### Finding a chosen substitution energy among aluminium-doped crystals

Here the question is which of 13 aluminium-doped crystals gives a substitution energy of -1.301 eV. A deviation of 0.200 eV is allowed. The substitution energy is calculated candidate by candidate, using PBE in GPAW.

Earlier calculations give the change in volume per atom of each candidate. The table lists them.

```
candidate  crystal structure                      defect  change in volume (%)
GeSn             zinc blende  Al-doped, cell of 32 atoms                 -1.38
SiGe6Sn                 P3m1  Al-doped, cell of 32 atoms                  0.30
Si4GeC3                P-43m  Al-doped, cell of 32 atoms                  0.51
Zn6SeS5                 P3m1  Al-doped, cell of 36 atoms                  1.51
SnC7                   P-43m  Al-doped, cell of 32 atoms                 -3.18
ZnBeSe2                I-42d  Al-doped, cell of 32 atoms                  0.68
Si5Ge6Sn                  Pm  Al-doped, cell of 24 atoms                  0.83
Co3O4                  Fd-3m  Al-doped, cell of 28 atoms                 -0.49
SiGe                      Cm  Al-doped, cell of 24 atoms                  1.17
SiC              zinc blende  Al-doped, cell of 54 atoms                  0.61
SnPb2S3               P2_1/m  Al-doped, cell of 24 atoms                 -2.24
Zn5Te3Se2                R3m  Al-doped, cell of 30 atoms                  1.47
Ge3N4                 P6_3/m  Al-doped, cell of 28 atoms                  0.25
```

Earlier results cover aluminium-doped crystals. In them, the substitution energy is mostly higher where the change in volume per atom is larger. This helps decide which candidate to try.

The search begins with Al-doped Zn5Te3Se2. The substitution energy is 1.043 eV.

The result is above the target. A crystal with a smaller change in volume per atom is needed. Al-doped Co3O4 has a change in volume per atom of -0.49 %, and it gives -3.721 eV.

Use a straight line through the two latest results. It suggests a change in volume per atom of about 0.51 %. The nearest candidate left is Al-doped Si4GeC3, at 0.51 %. It gives 0.271 eV.

A linear estimate points to a change in volume per atom of roughly 0.12 %. Of the remaining crystals, Al-doped Ge3N4 is closest, with 0.25 %. The calculation gives -1.280 eV.

That is close enough to -1.301 eV. So this crystal is the answer. It took four runs.